I looked for the strain along [0001] under uniaxial stress at which Li8HfO6 (R-3) has a volume per atom of 9.148 Å³, within 0.007 Å³. The runs used MACE-MPA-0 in MACE. The calculations can only be done at 0, +1, +2 and +3 %, so those are the values to pick from.

I started at 0 %. That gave 9.102 Å³. The value so far is too low. We know that stretching a crystal usually gives it more volume. So I tried +1 % next. It gives 9.150 Å³. This lies within the tolerance of the target. The search took two runs. Interpolating between runs, exactly 9.148 Å³ would be reached at about +0.96 %.